### Picking out one of the crystals of three elements by its density

Here we search 13 crystals of three elements for one whose density comes to 5.0 g/cm³ within 0.3 g/cm³. Calculations with SevenNet-0 in SevenNet are run for one candidate at a time.

Here are the candidates with their mean atomic mass, which is known in advance.

| candidate | mean atomic mass (u) |
|---|---|
| CaSnO3 (cubic perovskite) | 41.4 |
| AlWN2 (P3m1) | 59.7 |
| ZrTiSe4 (P2_1) | 75.8 |
| Li3VO4 (Pmn2_1) | 17.0 |
| CuPSe2 (R3m) | 63.1 |
| Ti3Nb2N5 (R-3m) | 39.9 |
| TiMnCo2 (Heusler) | 55.2 |
| ZrNiF6 (Fm-3m) | 33.0 |
| ZrPbN2 (R-3m) | 81.6 |
| MnCo2Ge (Heusler) | 61.4 |
| FeNiPt (P3m1) | 103.2 |
| LaCo2B2 (I4/mmm) | 55.7 |
| TaAlCo2 (P4/mmm) | 81.4 |

To choose among the candidates, we relied on a trend seen in earlier results for crystals of three elements: a higher mean atomic mass mostly goes with a higher density. First we calculate LaCo2B2, which gives 7.0 g/cm³. Since we are above the target, we look for a lower mean atomic mass. For CaSnO3 it is 41.4 u, and the result is 5.1 g/cm³. This crystal is therefore the one we set out to find, with 5.0 g/cm³ as the target, and no further candidates needed checking.